# A crystal among crystals of space group Immm with the target minimum direct gap

My goal was to find, among 13 crystals of space group Immm, one whose minimum direct gap comes to 1.936 eV within 0.100 eV. I ran LDA calculations in GPAW for one candidate at a time. I should mention that the geometries were relaxed beforehand with PBEsol. For guidance I used the known mean atomic mass of each candidate, given in this table.

```
candidate	mean atomic mass (u)
Si3GeO8	23.7
Hf3TiO8	59.3
Sc2AlN3	26.5
Hf2GeSnO8	56.4
Ca2MgSe3	56.9
Pb3SeS2	127.4
SiGe3O8	31.2
HfTi3O8	37.5
Ca2MgS3	33.4
Hf2SeN2	92.8
MgPb2Se2S	104.8
Hf2SN2	83.4
Hf2TeN2	102.5
```

Among crystals of space group Immm, a higher mean atomic mass has mostly gone with a smaller minimum direct gap in earlier results. I let that steer which candidate to try.

The first candidate was Hf2TeN2. Its minimum direct gap is 0.675 eV. That was too low. I tried Ca2MgSe3 next, with a mean atomic mass of 56.9 u, which is lower, and found 2.354 eV. A straight line through the last two results puts the target at a mean atomic mass of about 68.3 u. Of the crystals left, Hf3TiO8 comes nearest (59.3 u), and it gave 2.563 eV. With Hf3TiO8 I ended up further from the target, which the rule of thumb didn't predict. Other factors besides mean atomic mass must matter. I kept going. To bring the value down, we move to Hf2SN2, whose mean atomic mass of 83.4 u is higher. Its result is 1.942 eV. So this one fits, and I did not need to look further.